We seek a crystal among 13 crystals that contain tin with a Young's modulus of 112.96 GPa, within 6.00 GPa. The Young's modulus is computed for one candidate at a time. The calculations use WC in SIESTA 5.4.2. The formation energy of every candidate is known from earlier calculations. It is shown below.

\begin{tabular}{lrr}
\hline
candidate & structure & formation energy (eV/atom) \\
\hline
SnO2 & rutile & -1.7035 \\
PtSn2 & fluorite & -0.4399 \\
Mg3SnSe4 & Pm-3m & -1.0666 \\
MgSn3Se4 & Pm-3m & -0.6618 \\
Sn3TeSe2 & Immm & -0.4297 \\
ZnSnSb2 & I-42d & 0.0609 \\
AlCuSn & Ima2 & -0.0337 \\
Sr3SnO & Pm-3m & -1.7531 \\
CoNiAu2Sn4 & C2/m & -0.1288 \\
BaSnO3 & cubic perovskite & -2.3255 \\
BaTi2SnO6 & Amm2 & -2.8862 \\
CuSn4 & Ccce & 0.0071 \\
Al3Sn & Cmmm & 0.1564 \\
\hline
\end{tabular}

Among crystals that contain tin, a higher formation energy mostly goes with a lower Young's modulus. Earlier results show this. We use it to pick the next candidate.

The search begins with BaSnO3. It gives 241.95 GPa.

The result lies above the target. So we move to a higher formation energy. CoNiAu2Sn4, with −0.1288 eV/atom, gives 115.00 GPa.

The result meets 112.96 GPa. So this crystal is the answer.